### Matching a target formation energy within crystals that contain bismuth

The task is to find, among 11 crystals that contain bismuth, one with a formation energy of -1.206 eV/atom ± 0.030 eV/atom. The candidates are calculated one after another with PBEsol in SIESTA. Earlier calculations have already determined the volume per atom of each candidate. These values are listed here.

| candidate | structure | volume per atom (Å³) |
|---|---|---|
| LiBiO3 | R3c | 11.950 |
| ScPb2BiS6 | Fm-3m | 25.572 |
| Bi7As | R3m | 33.740 |
| Ga6BiSbAs4 | P-4m2 | 25.484 |
| GaBiAsP | Pmm2 | 27.712 |
| ScBi | rock salt | 26.483 |
| Ga3BiAs2 | I-4m2 | 25.947 |
| GaInBiAs | Pmm2 | 30.424 |
| Al2BiAs | R3m | 27.640 |
| Ba2ZnBiP | Ima2 | 32.070 |
| Li9BiSb2 | Immm | 17.729 |

Among crystals that contain bismuth, earlier results show a common trend: the larger the volume per atom, the higher the formation energy, in most cases. This trend directs the search. First, GaBiAsP is calculated, with a formation energy of 0.109 eV/atom. A candidate with a smaller volume per atom should bring the value down. The next one is LiBiO3, whose volume per atom is 11.950 Å³, and it gives -1.222 eV/atom. This matches the target of -1.206 eV/atom within the tolerance. The crystal sought has been found.